At which pressure does the lattice parameter a of Li2O (antifluorite) reach 4.4679 Å, within 0.0060 Å? We answer this with PBEsol calculations in ABINIT. The choice of setting is limited to 0, 2, 4 and 8 GPa.

We start at 2 GPa. The result is 4.5551 Å. So far the value is too high. We know that pressure usually shortens the lattice parameters. The search therefore moves to 8 GPa and obtains 4.4657 Å. This lies within the tolerance. The search stops here, after two runs.